Finding a target density of states near the Fermi level among films that contain tantalum

Target density of states near the Fermi level: 0.309 states/eV per atom, within 0.020 states/eV per atom. Candidates: 9 films that contain tantalum. Calculated one by one, PBEsol, the unnamed code.

Each candidate already has a calculated mean nearest-neighbour distance. The values are below.

```
candidate          crystal structure                     film  mean nearest-neighbour distance (Å)
TiTaWC3(11-20)                  P3m1                    4.6 Å                               2.0928
Ta2Nb3VC3(11-20)                   –    9 Å, V at the surface                               2.0903
Hf2TaSi2(100)                 P4/mbm                   10.2 Å                               2.5671
TaGe2(0001)                   P6_222                    4.5 Å                               2.6274
Ta2C(10-10)                        –   8 Å, Ta at the surface                               2.1346
Ta4Nb2C3(10-10)                    –   8 Å, Nb at the surface                               2.1359
Ta8Pd(100)                    I4/mmm                   14.4 Å                               2.7794
ZrTa2Si3C6(11-20)                  –  10 Å, Zr at the surface                               1.9177
Ta3NbW(100)                        –   7 Å, Nb at the surface                               2.6944
```

We pick using a trend seen before in films that contain tantalum. Those with a larger mean nearest-neighbour distance mostly have a higher density of states near the Fermi level. The trend is not assumed beyond films that contain tantalum. Run 1 is Ta2C(10-10). Its density of states near the Fermi level comes out at 0.822 states/eV per atom. Over target, so smaller mean nearest-neighbour distance next. Candidate Ta2Nb3VC3(11-20), mean nearest-neighbour distance 2.0903 Å. Result: 0.611 states/eV per atom. Too high. Next comes ZrTa2Si3C6(11-20), whose mean nearest-neighbour distance is smaller at 1.9177 Å. Its result is 0.318 states/eV per atom. This crystal is the one we wanted. Search done after three runs.